Which pressure gives Cu2O (Pn-3m) a density of 5.86 g/cm³, to within 0.02 g/cm³? We find out by calculating with PBE in the unnamed plane-wave code. The settings we can actually compute are -2, -1, 0, 0.3, 0.7, 1.5, 3, 5, 7.5 and 10 GPa, and that is the full list.

At 10 GPa, our first calculation gives 6.45 g/cm³.

Right now we are too high. Here the physics helps: pressure raises the density. That points us to 5 GPa, which gives 6.23 g/cm³.

A straight line through the last two runs hits the target at about −3.41 GPa. The nearest setting we can use is −2 GPa, and it gives 5.87 g/cm³.

This one lands close enough to 5.86 g/cm³, inside the tolerance, and the search ends.

The table below lists every run from above, in the order we ran them.

```
pressure (GPa)  density (g/cm³)
10                         6.45
5                          6.23
−2                         5.87
```